The search concerns HfFeGe (P-62m): which biaxial strain in the (10-10) plane gives a density of 11.930 g/cm³, within 0.020 g/cm³? It is carried out with PBEsol in the unnamed code. Calculations are possible at -3, -2, -1 and 0 % and at no other setting.

At -2 %, the first result is 11.813 g/cm³.

So far the result is too low. It is known that stretching a crystal usually lowers its density. The next setting was therefore -3 %, which gave 11.938 g/cm³. This result lies within the tolerance, so no further runs are needed. Total: two runs.